Runs with rigid-ion Morse in LAMMPS 22 Jul 2025 determine the pressure at which ScAlO3 (I4/mcm) has a lattice parameter a of 5.205 Å, within 0.010 Å. Only the settings 0, 3, 6 and 12 GPa are available for this search.

The search begins at 0 GPa, which yields 5.335 Å. So far the result is too high, and pressure usually shortens the lattice parameters. The next run therefore uses 3 GPa and yields 5.287 Å. A straight line through the two latest results meets the target near 8.1 GPa. The closest available setting is 6 GPa, which gives 5.245 Å. The value moved toward the target without reaching it. A run further on, at 12 GPa, gives 5.174 Å. No available setting meets the target of 5.205 Å. It lies between the results for the neighbouring settings 6 GPa and 12 GPa, neither of which comes close enough. The nearer one, 12 GPa, gives 5.174 Å, and linear interpolation places the target near 9.4 GPa.